Question: which of the 13 crystals that contain fluorine has a Debye temperature of 376.1 K, within 10.0 K? I calculate the Debye temperature with PBE in the unnamed plane-wave code, one candidate at a time. I already have the mean atomic mass for each of them:

```
candidate              mean atomic mass (u)
GeSn3F8 (C2)                           48.4
KF (rock salt)                         29.0
CsGaF4 (I-4m2)                         46.4
Li2SnF6 (P-31m)                        27.4
MnF2 (rutile)                          31.0
GeSnF4 (C222_1)                        44.6
Ba2Cd2BiAsF2 (P2_1/m)                 102.7
CuSnPF (P4/mmm)                        58.1
CsTlSnF6 (P3m1)                        63.3
Li2TiF6 (P4_2/mnm)                     19.5
YSc2F9 (P-3m1)                         29.2
ZnSnPF (P4/mmm)                        58.5
NiSnPF (P4/mmm)                        56.8
```

Earlier results for crystals that contain fluorine show that those with a higher mean atomic mass mostly have a lower Debye temperature. I use this to choose the next candidate.

1. Run 1 is ZnSnPF, giving 240.9 K.
2. That is below the target. I move to a lower mean atomic mass and take MnF2 (31.0 u), which gives 374.7 K.

MnF2 meets the target with 374.7 K, after two runs.